We want the pressure at which AlN (wurtzite) has a mean nearest-neighbour distance of 1.870 Å, give or take 0.002 Å. To find it we run PBE calculations with Quantum ESPRESSO 7.5. What we have to work with is a fixed set of settings, namely 0, 3, 6, 9 and 12 GPa.

Beginning at 0 GPa, the result is 1.904 Å.

The value so far is too high, and since pressure usually brings the atoms closer together, the next setting to try is 3 GPa, which gives 1.895 Å.

From the last two runs, a straight line suggests about 11.3 GPa. So 12 GPa is next, being the nearest we have, and it comes out at 1.869 Å.

This lands close enough to 1.870 Å, so we are done after three runs.